This section identifies which of 11 crystals that contain lanthanum reaches an elastic constant C13 of 92 GPa to within 3 GPa. Each candidate is calculated in turn with MACE-MPA-0 in MACE. The following table lists the mean nearest-neighbour distance of the candidates, taken from earlier calculations.

| candidate | structure | mean nearest-neighbour distance (Å) |
|---|---|---|
| NaLaPb2O6 | P4/mmm | 2.2917 |
| LaAl2Ga5O12 | R3 | 1.9501 |
| RbLaSn2O6 | P4/mmm | 2.2176 |
| LaGaGe | P-6m2 | 2.7643 |
| LaMg2Mn | P4/mmm | 2.9764 |
| LaIrPb2O6 | R-3 | 2.1472 |
| LaHf2AgO6 | P4/mmm | 2.2125 |
| La2MgPb | P6_3/mmc | 3.0406 |
| LaCdPO | R-3m | 2.4752 |
| La4P2S3 | P-6m2 | 2.8677 |
| Ba2LaRuO6 | R-3 | 2.1900 |

The choice of candidates follows a trend from earlier results for crystals that contain lanthanum: a larger mean nearest-neighbour distance mostly comes with a lower elastic constant C13.

LaCdPO is calculated first and gives an elastic constant C13 of 65 GPa. Being below the target, the result calls for a smaller mean nearest-neighbour distance. The next candidate, Ba2LaRuO6 at 2.1900 Å, gives 92 GPa. The search is thus complete after two runs, with this crystal as the result.